### Minimum direct gap of Ta2O5 (I4/mmm) as a function of pressure

We look for the pressure at which Ta2O5 (I4/mmm) has a minimum direct gap of 1.683 eV. A deviation of up to 0.006 eV is accepted. Each run is a PBE calculation with GPAW 26.7.0. Only the settings 0, 1.5, 3, 4.5 and 6 GPa are available for runs.

The first run, at 0 GPa, gives 1.654 eV. Run one sat at the edge of the available settings. The value it gave was too low. So the search can only move one way from here. Next up is 1.5 GPa, which gives 1.683 eV. That is close enough to 1.683 eV. We stop after two runs.